This section identifies which of 14 crystals that contain magnesium has a volume per atom of 9.266 Å³, within 0.700 Å³. We calculated candidates one by one with PBE+D3(BJ) in VASP 6.6.1.

The mean atomic mass of each candidate is known and given in the table.

```json
[
  {"candidate": "Mg2CdCl6", "structure": "C2/m", "mean atomic mass (u)": 41.52},
  {"candidate": "Mg2BrCl3", "structure": "P-1", "mean atomic mass (u)": 39.14},
  {"candidate": "Mg2BrCl3", "structure": "Cm", "mean atomic mass (u)": 39.14},
  {"candidate": "MgZnAsI", "structure": "P3m1", "mean atomic mass (u)": 72.88},
  {"candidate": "MgB2I8", "structure": "P-3m1", "mean atomic mass (u)": 96.47},
  {"candidate": "Mg2SbS2", "structure": "P6_3/mmc", "mean atomic mass (u)": 46.90},
  {"candidate": "MgO", "structure": "rock salt", "mean atomic mass (u)": 20.15},
  {"candidate": "Mg2PTe2", "structure": "P6_3/mmc", "mean atomic mass (u)": 66.96},
  {"candidate": "SrMgO2", "structure": "P4/mmm", "mean atomic mass (u)": 35.98},
  {"candidate": "MgZnSnO4", "structure": "Pmc2_1", "mean atomic mass (u)": 38.91},
  {"candidate": "MgAl2SiO6", "structure": "P-3m1", "mean atomic mass (u)": 20.23},
  {"candidate": "Mg3Au", "structure": "P6_3/mmc", "mean atomic mass (u)": 67.47},
  {"candidate": "Mg3As2", "structure": "Pn-3m", "mean atomic mass (u)": 44.55},
  {"candidate": "MgSnO2", "structure": "Pmm2", "mean atomic mass (u)": 43.75}
]
```

For crystals that contain magnesium, earlier results show that the volume per atom is mostly larger where the mean atomic mass is higher. The search made use of this.

For SrMgO2, the first candidate, the volume per atom is 13.963 Å³. To lower the result, we chose MgAl2SiO6, whose mean atomic mass is lower (20.23 u). This gives 10.164 Å³. The value is too high. The next candidate, MgO, has a lower mean atomic mass of 20.15 u and gives 9.271 Å³. It is therefore the crystal we were looking for. The search took three runs.